One of 11 crystals that contain zinc is to be identified whose formation energy comes to -1.561 eV/atom, within 0.070 eV/atom. The candidates are calculated in turn with PBEsol in SIESTA. Values of the volume per atom are available for every candidate from prior calculations. They are given in the table.

```
candidate          volume per atom (Å³)
BaZn3Pb2O6 (C2)                  15.854
ZnHg2PbTe4 (Pmm2)                36.260
Zn2PI (P3m1)                     25.273
Zn4HgS5 (R3m)                    20.755
ZnGeO3 (Pnma)                     9.507
ZnAl4CdSe8 (C2)                  24.689
ZnInSb (P4/nmm)                  24.023
ZnPt (P4/mmm)                    13.925
HgZnTe2 (P3m1)                   31.875
RbZn2Al2 (I4/mmm)                22.534
ZnCuO2 (R3m)                     11.460
```

For crystals that contain zinc, previous calculations indicate that the formation energy is mostly higher where the volume per atom is larger. The candidates are selected on this basis.

The search begins with ZnHg2PbTe4. Its formation energy is -0.138 eV/atom.

The value lies above the target. Choosing a smaller volume per atom, the next candidate is BaZn3Pb2O6 at 15.854 Å³, giving -1.567 eV/atom.

With this result the search among the crystals is complete, after two runs.